This section finds the strain along [0001] under uniaxial stress that gives NaTi2BiO6 (R3) a birefringence of -0.2215, within 0.0009. All runs used PBEsol as implemented in the unnamed code. Only -0.8, 0, +0.8 and +1.6 % are available as settings for the runs.

The first run, at 0 %, gives -0.2160.

This is too high. To find the direction, we made a second run at +0.8 %, which gives -0.2217. The search stops here, since the result matches -0.2215 within the tolerance.